This search concerned the pressure needed for H12C22SN2O2 (P-1) to reach a lattice parameter b of 10.241 Å, within 0.020 Å. The lattice parameter b was calculated with rVV10, using the unnamed code. Runs were possible at 0, 1, 2, 3 and 4 GPa and at no intermediate or further settings.

The first run, at 0 GPa, gave 10.501 Å. The result up to this point had been too high. As pressure usually shortens the lattice parameters, 2 GPa lay on the side that should correct this, and it gave 10.236 Å.

That value was close enough to 10.241 Å, and no further runs were made. In total the search took two runs. An interpolation between the runs placed exactly 10.241 Å at about 1.96 GPa.